I searched for the biaxial strain in its plane that gives AlCl3 (single layer) an electron affinity of 2.135 eV, accepting a deviation of 0.008 eV. All runs used r2SCAN with GPAW. No settings other than -1, 0, +1 and +2 % can be used for the runs.

At 0 %, the calculation gives 2.028 eV.

That is too low, and a single run does not show which way to go, so the next run was at +1 %. It gave 2.082 eV.

Linearly, the target would be reached at about +2.0 %. The nearest setting available is +2 %, and it yields 2.136 eV.

With the result inside the tolerance, the search stops at this point.